# Tuning the density of AlGaB2N4 (Cm) by biaxial strain in the (001) plane

For AlGaB2N4 (Cm), the biaxial strain in the (001) plane is varied until the density is within 0.020 g/cm³ of 4.285 g/cm³. The runs use PET-OMAD-S+D3(BJ) in UPET. The available settings are limited to -2.4, -1.2, 0, +1.2 and +2.4 %.

The search begins at 0 %, which gives 4.443 g/cm³. The last result is too high. Given that stretching a crystal usually lowers its density, the search moves to +1.2 %. This setting yields 4.367 g/cm³. From a straight line through the two latest points, the target lies at about +2.5 %. At +2.4 %, the nearest setting, the result is 4.293 g/cm³. This is within the tolerance, and the search ends here.